At which pressure does the density of BaInP (I4_1md) reach 5.79 g/cm³, to within 0.03 g/cm³? We answer this with PET-OMAD-S calculations in UPET. The set of possible settings is limited to 0, 1.5, 3 and 4.5 GPa.

Starting at 0 GPa, we get 5.44 g/cm³. Because pressure raises the density, a value that is too low calls for 3 GPa next. This run gives 5.81 g/cm³. The run at 3 GPa gives 5.81 g/cm³, which meets the target of 5.79 g/cm³. This took two runs.